Using PBEsol in GPAW 26.7.0, we search for the pressure at which Os (hcp) has a volume per atom of 13.714 Å³, to within 0.009 Å³. Calculations are available only at 0, 2, 4 and 6 GPa.

We begin at 0 GPa, which gives 13.834 Å³.

The value so far is too high. Since pressure lowers the volume per atom, the next run used 4 GPa, which gave 13.710 Å³.

The result meets the target of 13.714 Å³ within the tolerance, ending the search after two runs.